Here we search for the biaxial strain in the (001) plane at which the minimum direct gap of ScAlIn2N4 (P2/m) equals 2.46 eV to within 0.03 eV, using HSE06 in the unnamed code. We took structures that had already been relaxed with PBE. The workflow supports runs at -2, -1, 0, +1 and +2 % and at no other settings.

We start at 0 %, which gives 2.31 eV. The value is too low. With a single run we cannot yet tell the direction, so the next run is at +1 %, which gives 2.12 eV. A straight line through the last two runs reaches the target at about -0.8 %. The nearest available setting is -1 %, which gives 2.45 eV. That is inside the tolerance for a target of 2.46 eV, so we stop after three runs.

To keep things easy to follow, all runs are collected below in the order they were done.

| strain (%) | minimum direct gap (eV) |
|---|---|
| 0 | 2.31 |
| 1 | 2.12 |
| -1 | 2.45 |